Our aim was to find a candidate among 12 crystals of two elements with a density of states near the Fermi level within 0.02 states/eV per atom of 0.31 states/eV per atom. The calculations were done one crystal at a time in Quantum ESPRESSO 7.5 with TPSS. For the crystal structures we relied on a previous relaxation done with r2SCAN. To guide the search, the table shows the known mean atomic mass of each candidate.

```
candidate  structure  mean atomic mass (u)
W3Mo5           Cmm2                   129
YH2         fluorite                    30
ScBe5         P6/mmm                    15
SiC        NiAs type                    20
ScH2        fluorite                    16
HfB2          P6/mmm                    67
Mo2Si          P-62m                    73
CaSi2       I4_1/amd                    32
NbN         wurtzite                    53
WN           WC type                    99
LaH2        fluorite                    47
TaRu2         P6_422                   128
```

To pick candidates, we used a trend from earlier results for crystals of two elements. There, a higher mean atomic mass mostly comes with a higher density of states near the Fermi level.

1. The first candidate is WN, and its density of states near the Fermi level comes out as 0.51 states/eV per atom.
2. The value is above the target, so we picked Mo2Si, which has a lower mean atomic mass (73 u). Its result is 0.61 states/eV per atom.
3. The result for Mo2Si is further from the target than before, which the rule of thumb did not predict. The mean atomic mass is only part of the story, and the search goes on. To bring the result down toward the target, we choose a lower mean atomic mass: CaSi2 with 32 u, giving 0.26 states/eV per atom.
4. This is too low, so next we tried a crystal with a higher mean atomic mass: LaH2, whose mean atomic mass is 47 u. It gives 0.30 states/eV per atom.

Since this is within the tolerance of the target, we can stop here.